The aim was to find the pressure for which the band gap of NaHF2 (R-3m) equals 7.058 eV to within 0.020 eV. To this end, PBEsol calculations were run with SIESTA. For this search, computations are limited to the settings 0, 2, 4 and 6 GPa.

Initially, 0 GPa was used, and 6.865 eV was obtained. A value below the target was obtained in the first run, which used a setting at one end of the range. The search is therefore continued on the one remaining side, with 2 GPa. The result is 7.051 eV. The target of 7.058 eV is thus met within the tolerance, and the search is ended after two runs.